# Finding the pressure that gives Ge (diamond) the mean nearest-neighbour distance I want

Which pressure brings the mean nearest-neighbour distance of Ge (diamond) to 2.437 Å, within 0.003 Å, can be answered with PBEsol calculations in VASP 6.6.1, and that is what was done here. We can run the calculation at 0, 1.5, 3, 4.5 and 6 GPa and at no other setting.

At 6 GPa, the first result is 2.396 Å. At this point the result is too low. We know that pressure usually brings the atoms closer together, so the search moves to 4.5 GPa, and that run gives 2.409 Å. Following a linear estimate based on the last two runs, the target lies near 1.3 GPa. The nearest available choice, 1.5 GPa, gives 2.439 Å. That meets the target within the tolerance, so we can stop here.